Searching over the strain along [0001] under uniaxial stress for a wanted volume per atom of Sc2O3 (R-3c)

Which strain along [0001] under uniaxial stress gives Sc2O3 (R-3c) a volume per atom of 11.893 Å³? A result within 0.010 Å³ counts as a hit. Runs are made with CHGNet 0.3.0 in the chgnet package. The runs are limited to -2, -1, 0, +1 and +2 %.

The first setting tried is 0 %. It yields 11.917 Å³.

So far the result is too high. Since stretching a crystal usually gives it more volume, we move to -1 %. The result is 11.867 Å³.

The settings -1 % and 0 % sit next to each other, and 11.893 Å³ lies between their results. The tolerance is not met by either. The nearest result is 11.917 Å³, from 0 %. A straight line through both results crosses 11.893 Å³ at about -0.5 %.